### Tuning the pressure to reach a chosen density for IrSn2 (fluorite)

Task: find the pressure that gave IrSn2 (fluorite) a density of 10.85 g/cm³, to within 0.02 g/cm³. The calculations were done with optB88-vdW in VASP. Only 0, 1, 2 and 4 GPa were open to calculation, so the answer had to be chosen from among these values.

A first run was made at 1 GPa. It gave 10.76 g/cm³. The result so far was too low. Since pressure raises the density, the next run used 4 GPa, which gave 11.03 g/cm³. Drawing a straight line through the last two results, we estimated the target at about 2.0 GPa. We ran at 2 GPa, the nearest available setting, and obtained 10.85 g/cm³. This was within the tolerance of the target, and the search ended after three runs.